This section searches 13 films that contain barium for a surface energy of 0.228 J/m² within 0.020 J/m², calculating one candidate after another with SevenNet-0 in SevenNet. Known mean nearest-neighbour distance of the candidates (earlier calculations):

| candidate | crystal structure | film | mean nearest-neighbour distance (Å) |
|---|---|---|---|
| Ba2TaBiO6(010) | C2/m | 9.1 Å | 2.1669 |
| Ba6SiGeI4(010) | Fdd2 | 10.7 Å | 3.3538 |
| Ba2PbO4(001) | I4/mmm | 19.9 Å | 2.3294 |
| BaPd2BiSb(010) | Pmm2 | 12.2 Å | 2.8558 |
| BaSrI2F2(010) | P2_1/m | 9.1 Å | 2.6827 |
| Ba2IrO4(100) | I4/mmm | 4.0 Å | 2.1878 |
| BaAl4(100) | I4/mmm | 11.4 Å | 2.8534 |
| Ba3ZnP2S(110) | P4/mmm | 13.2 Å | 2.7668 |
| BaF2(111) | fluorite | 14.5 Å | 2.6898 |
| BaPbSeS(11-20) | R3m | 9.0 Å | 2.8393 |
| BaSe(001) | rock salt | 13.3 Å | 3.2859 |
| Ba2ZnMoO6(110) | Fm-3m | 8.7 Å | 2.1278 |
| BaCu2As2(101) | I4/mmm | 11.8 Å | 2.6108 |

The choice is guided by earlier results for films that contain barium, in which a larger mean nearest-neighbour distance was mostly accompanied by a lower surface energy.

The first run, on Ba2PbO4(001), yields 0.506 J/m².

Too high. Next: BaPd2BiSb(010), with a larger mean nearest-neighbour distance (2.8558 Å). Result: 0.430 J/m².

The value is above the target, which calls for a larger mean nearest-neighbour distance. BaSe(001), at 3.2859 Å, gives 0.241 J/m².

BaSe(001) meets the target with 0.241 J/m².